### Screening crystals of space group P-62m for a required shear modulus

Using PET-OMAD-S in UPET, we calculate the shear modulus of 12 crystals of space group P-62m one by one until we find a value within 3.0 GPa of 28.8 GPa. For each candidate we already have the mean nearest-neighbour distance from previous calculations, as listed here:

```
candidate  mean nearest-neighbour distance (Å)
Hf3Cu4As2                               2.5101
PdMoGe                                  2.4873
NaLi5                                   3.1433
NaMg5                                   3.1939
Zn3Cu2Au7                               2.7179
Mg4PCl5                                 2.4916
Ti6Ga2B                                 2.5078
Mg4PBr5                                 2.5685
Mg4PI5                                  2.6726
HfAgSn                                  2.7939
Mg5Cd                                   3.0972
Re3As2S3                                2.4294
```

For crystals of space group P-62m, previous results indicate that the shear modulus mostly falls as the mean nearest-neighbour distance rises: a larger mean nearest-neighbour distance tends to mean a lower shear modulus. The choice of candidate follows this trend.

The first candidate is Hf3Cu4As2, and its shear modulus comes out at 56.1 GPa.

To bring the value down toward the target, we try a larger mean nearest-neighbour distance. HfAgSn, at 2.7939 Å, gives 27.8 GPa.

This crystal meets the target of 28.8 GPa within the tolerance, so it is the one we were looking for, found after two runs.